## Screening of crystals of three elements for a specified transverse speed of sound

This memo sets out a search among 10 crystals of three elements for a transverse speed of sound of 5.8 km/s within 0.1 km/s, calculating one candidate at a time with MACE-MPA-0 in MACE.

Values of volume per atom from earlier calculations are available for all candidates and are given here.

| candidate | structure | volume per atom (Å³) |
|---|---|---|
| Ta2Nb3N5 | Cm | 10.92 |
| Fe8CN | Fm-3m | 10.73 |
| Al2SiO5 | Cmcm | 9.48 |
| Sc2GaN3 | P-6m2 | 12.78 |
| SrMgTe2 | P4/mmm | 33.05 |
| CrFeNi2 | Pmmm | 11.36 |
| PbBiO2 | P6_3/mmc | 20.28 |
| Hf5SnN8 | R-3m | 13.23 |
| TaVN | Cm | 12.16 |
| Ta6As5P | P-62m | 16.99 |

Past results for crystals of three elements suggest that a larger volume per atom mostly means a lower transverse speed of sound, and this is used to guide the search.

First candidate: Hf5SnN8, giving a transverse speed of sound of 2.7 km/s. The value falls short of the target. We therefore moved to Al2SiO5, whose volume per atom is smaller at 9.48 Å³, and obtained 5.8 km/s. The result lies within tolerance of the target of 5.8 km/s, so the search closes with this crystal.